Crystals of space group Pmm2 with a given effective electron mass

The search seeks, among 13 crystals of space group Pmm2, one with an effective electron mass of 0.556 mₑ to within 0.020 mₑ, calculating each candidate in turn with PBEsol in VASP 6.6.1.

The minimum direct gap of each candidate, known from earlier calculations, is listed below.

```
candidate   minimum direct gap (eV)
LiZr2BiS6                     1.433
Mg3CdTe3Se                    1.615
Ta2O5                         2.632
Zr3HfS8                       0.841
Ca2LaNbO6                     2.655
Ga3As2P                       0.815
SrZnAsI                       1.428
Zn4Te3Se                      0.990
Zr2InAuO6                     1.133
ScHf2AuO6                     1.812
Sr2LaTaO6                     2.644
ZrPbBi2O6                     1.025
KLiTa2O6                      2.243
```

Candidates are selected according to a trend among crystals of space group Pmm2: earlier results show that a larger minimum direct gap mostly goes with a larger effective electron mass. For Zr3HfS8, the first candidate, the effective electron mass comes out as 0.240 mₑ. Since the value is too low, ScHf2AuO6 follows, with its larger minimum direct gap of 1.812 eV. The result is 0.418 mₑ. The last two results, joined by a straight line, point to a minimum direct gap near 2.565 eV. Among those left, Ta2O5 at 2.632 eV is closest, and it gives 0.560 mₑ. It is thus the crystal sought, found after three runs.